The task is to find, among 11 crystals of space group I-42d, one with a density of 6.567 g/cm³, give or take 0.100 g/cm³. Candidates are calculated one by one with PBEsol in the unnamed plane-wave code. Each candidate comes with a known mean atomic mass, listed here:

```
candidate,mean atomic mass (u)
InAlN2,42
Ga2GeTe,85
MgZnTe2,86
Cd2SeS,84
BeSnSb2,93
In2BiAs,128
CdPbAs2,117
LiGaS2,35
CdSnP2,73
NaAlTe2,76
Ge2SnN4,46
```

For crystals of space group I-42d, past results indicate that the mean atomic mass and the density tend to rise together. A higher mean atomic mass therefore points to a higher density, which informs the next choice.

1. The search opens with Cd2SeS, and the result is 5.293 g/cm³.
2. Too low, so we turn to a higher mean atomic mass, choosing CdPbAs2 (117 u), which gives 6.617 g/cm³.

This is the crystal being sought, so the search ends here.